Which of 9 point defects in crystals that contain tellurium has a defect formation energy of 0.7 eV, within 0.1 eV? We calculate the defect formation energy with rev-vdW-DF2 in Quantum ESPRESSO, one candidate at a time.

The following table collects the maximum shift of a host atom of the candidates, as obtained in earlier calculations.

```
candidate	crystal structure	defect	max. shift of a host atom (Å)
YGe2SbTe5	P3m1	Te vacancy (next to 3 Ge and 3 Sb), cell of 35 atoms	0.31
NbMoTe2Se2	P-6m2	Te-on-Se antisite, cell of 24 atoms	0.11
TiMo3Te6Se2	P3m1	Se vacancy (next to 3 Mo), cell of 35 atoms	0.57
TiMoTe2Se2	P-6m2	Ti vacancy, cell of 23 atoms	0.04
WMoTeS3	P3m1	W vacancy, cell of 23 atoms	0.33
W2TeS3	P3m1	Te-on-W antisite (next to 6 S), cell of 24 atoms	0.15
GeBiSbTe4	R3m	Te-on-Bi antisite, cell of 28 atoms	0.14
ScGe2SbTe5	P3m1	Sb-on-Ge antisite (site 1 of 2), cell of 36 atoms	0.12
Mo2Te3S	P3m1	Te vacancy (site 2 of 3), cell of 23 atoms	0.13
```

Earlier results for point defects in crystals that contain tellurium show that those with a larger maximum shift of a host atom mostly have a higher defect formation energy, and we use this to guide the choice. We start with the Te-on-W antisite in W2TeS3, which gives 5.6 eV. Because the last result is too high, the next choice is the Te-on-Se antisite in NbMoTe2Se2, a crystal with a smaller maximum shift of a host atom (0.11 Å). It gives 0.7 eV. That is within the tolerance, so the search ends with this crystal.